This entry looks for the biaxial strain in the (001) plane at which Si3N4 (I-43d) has a minimum direct gap of 5.50 eV, within 0.01 eV. The runs use HSE06@PBE in GPAW 26.7.0. The crystal structures had been relaxed with PBEsol before these calculations. No setting other than 0, +1, +2 and +3 % is open for a run.

First run: 5.74 eV at 0 %. The search began at the end of the range. That first value was too high. So the remaining settings all lie on one side. Next comes +1 %, which gives 5.71 eV. Still short of the target, though the last step helped. The search goes on to +2 %. There the value is 5.59 eV. The last two points, joined by a straight line, meet the target at about +2.7 %. The closest setting on offer is +3 %. There the value is 5.50 eV. This lies close enough to the target of 5.50 eV. The search stops after four runs.

Each run from the text above appears in the following table. Rows follow the order of the runs.

```
strain (%)  minimum direct gap (eV)
0                              5.74
1                              5.71
2                              5.59
3                              5.50
```